We want to know the share of Si replaced by Ge for which the density of SnSiO4 (P2) comes to 4.13 g/cm³ within 0.03 g/cm³. Calculations with SevenNet-0, carried out in SevenNet, will tell us. You are limited to the settings 0, 33.3, 66.7 and 100 %, and no runs can be made at values in between.

The first calculation, at 0 %, yields 3.53 g/cm³. Run one took an extreme setting and fell short. Settings on one side are all that is left. Trying 33.3 % gives 3.73 g/cm³. A straight line through the last two runs reaches the target at about 100 %. The nearest available setting is 100 %, and it gives 4.15 g/cm³. This meets the target of 4.13 g/cm³ within the tolerance, and the search is complete.

Here are all the runs from this section, listed in the order they were carried out.

| share replaced (%) | density (g/cm³) |
|---|---|
| 0 | 3.53 |
| 33.3 | 3.73 |
| 100 | 4.15 |